Finding a prescribed effective hole mass within crystals of four elements

Among 12 crystals of four elements, we seek one with an effective hole mass of 3.1 mₑ (within 0.1 mₑ). Candidates are calculated singly, with PBEsol in VASP 6.6.1, until one meets this.

The following table shows the band gap of the candidates, as found in earlier calculations.

\begin{tabular}{lr}
\hline
candidate & band gap (eV) \\
\hline
TaNbCu6S8 (P-42m) & 1.74 \\
ScAgGe2O6 (R-3) & 1.80 \\
AlCuSeS (Pmm2) & 1.03 \\
GaInCdTe4 (I-4) & 0.91 \\
Hf4Ni4SiPb3 (P-43m) & 0.35 \\
Y2AlGa3N6 (P1) & 2.39 \\
Li4YVO6 (C2) & 1.88 \\
Mg4ScAlO7 (P6\_3/mmc) & 3.40 \\
Mg4HfGeO8 (P3m1) & 3.44 \\
SrSc2TiO6 (Imm2) & 2.76 \\
AlGaIn3P5 (R3m) & 0.78 \\
RbK3ZnP2 (R3m) & 0.90 \\
\hline
\end{tabular}

Earlier results for crystals of four elements show that those with a larger band gap mostly have a larger effective hole mass. This guides the choice of the next candidate. For the first candidate, AlGaIn3P5, the effective hole mass comes out at 0.2 mₑ. That is too low, so the next candidate is a crystal with a larger band gap: Mg4HfGeO8, whose band gap is 3.44 eV. It gives 3.1 mₑ. This crystal meets the requirement, and the search is complete.